Suppose a minimum direct gap of 5.024 eV is required, within 0.100 eV. Which of 9 crystals that contain bromine provides it? We calculate candidates one at a time, using Quantum ESPRESSO with HSE06. All geometries come from an earlier relaxation with PBE+D3(BJ).

The candidates, with their known mean atomic mass, are:

```
candidate   structure  mean atomic mass (u)
ScAgBr4          P2/m                    79
ScNbP2Br2          Pm                    60
TiPBr            P3m1                    53
Li2CuBr2Cl       P3m1                    45
LuScBr2O2        P4mm                    69
Zr2I3Br3           Pm                   100
Na2CuBr2Cl       P3m1                    51
Ca2H2BrCl        P4mm                    33
CaHBr          P4/nmm                    40
```

To guide the choice, we use a trend from earlier results for crystals that contain bromine: those with a higher mean atomic mass mostly have a smaller minimum direct gap.

We begin with Li2CuBr2Cl and obtain 4.050 eV.

Too low, then. Next is Ca2H2BrCl, whose mean atomic mass of 33 u is lower, and it yields 5.228 eV.

The last two results, joined by a straight line, point to a mean atomic mass of about 35 u. Nearest among those left is CaHBr (40 u), which yields 5.050 eV.

Since this crystal meets the target, the search is complete after three runs.